The aim is to find the biaxial strain in the (111) plane at which NaF (rock salt) has a minimum direct gap of 8.840 eV, within 0.020 eV. The minimum direct gap is calculated with PBE0@PBE in GPAW. The crystal structures were relaxed beforehand with PBE. Calculations are available only at -2, -1, 0, +1 and +2 %.

At -1 %, the first run yields 9.086 eV. Being above the target, this result alone does not show which way to move. A run at 0 % gives 9.020 eV. Drawing a straight line through the last two results gives about +2.7 % for the target. We use +2 %, the nearest available setting, and obtain 8.831 eV. This meets the target of 8.840 eV within the tolerance, and no further runs are needed.